## Determination of the biaxial strain in the (001) plane at which Zr2Ru3MoSi3 (Amm2) attains a specified volume per atom

At which biaxial strain in the (001) plane does the volume per atom of Zr2Ru3MoSi3 (Amm2) come to 15.05 Å³, to within 0.02 Å³? This is answered here by PET-OMAD-S calculations using UPET 0.3.1. No settings other than -0.75, 0, +0.75 and +1.5 % are available for runs.

The search is begun at 0 %, where 14.92 Å³ is found. A value that is too low has been obtained up to this point. Given that stretching a crystal usually gives it more volume, the next run is made at +1.5 %. The result is 15.17 Å³. A straight line through the last two runs reaches the target at about +0.78 %. The nearest available setting, +0.75 %, gives 15.04 Å³. The tolerance is met, and no further runs are needed. In all, three runs were made.